Which of 9 crystals of space group C2/m has a minimum direct gap of 0.37 eV, within 0.09 eV? To answer this, the minimum direct gap is computed with LDA, using GPAW, for one candidate at a time. The crystal structures were relaxed beforehand with a different method, r2SCAN.

Before the search, the mean atomic mass of all candidates is known. The values are given below.

```
candidate   mean atomic mass (u)
Sn2SO5                     43.68
TiPt2SnS8                  67.77
Al2Sn2O7                   36.67
Li2ScAsS4                  32.75
SiGe2SnO8                  35.00
Na3In2CoO6                 37.79
YAl2GaN4                   33.58
CaC2                       21.37
Ge3Te2Se                   92.01
```

Earlier results for crystals of space group C2/m indicate that the mean atomic mass and the minimum direct gap mostly move in opposite directions. Candidates with a higher mean atomic mass are therefore expected to have a smaller minimum direct gap.

The first calculation is made for YAl2GaN4 and yields 1.91 eV. This is too high, so the next candidate should have a higher mean atomic mass: TiPt2SnS8, with 67.77 u. It gives 0.60 eV. The value exceeds the target. The next choice is Ge3Te2Se, which has a higher mean atomic mass of 92.01 u, and the calculation gives 0.27 eV. The interval from 67.77 u to 92.01 u is where, according to the results and the guiding rule, the mean atomic mass of the wanted crystal should lie. None of the candidates not yet computed falls inside it, and the search therefore ended without a result. Its closest approach was Ge3Te2Se, at 0.27 eV.